Which of 9 crystals of three elements has a band gap of 2.771 eV, within 0.100 eV? Candidates are calculated one by one with HSE06 in VASP 6.6.1. The crystal structures used here had been relaxed with r2SCAN+D3(BJ).

The table lists the known mean atomic mass of each candidate.

```
candidate,structure,mean atomic mass (u)
HfTiS4,P-3m1,59.1
Sn3Se4S2,P3m1,81.8
AlGa2N3,P-3m1,34.7
CaMg2Cl6,C2/m,33.5
SnSeS,Cm,76.6
W4Te3Se5,P3m1,126.1
Zr2CS2,I4/mmm,51.7
MoTeS,P6_3mc,85.2
ZnHgSe2,P-4m2,106.0
```

The choice follows a trend seen before in crystals of three elements. A higher mean atomic mass there mostly means a smaller band gap.

Run 1, Sn3Se4S2: 1.330 eV. The result is below target, so HfTiS4, with a lower mean atomic mass of 59.1 u, is next. It gives 1.079 eV. HfTiS4 goes the wrong way. Mean atomic mass alone does not decide the outcome. Result too low. Next candidate AlGa2N3, mean atomic mass 34.7 u, lower than before. Result 2.833 eV. The result is close enough to 2.771 eV, so this crystal is the one. Search finished.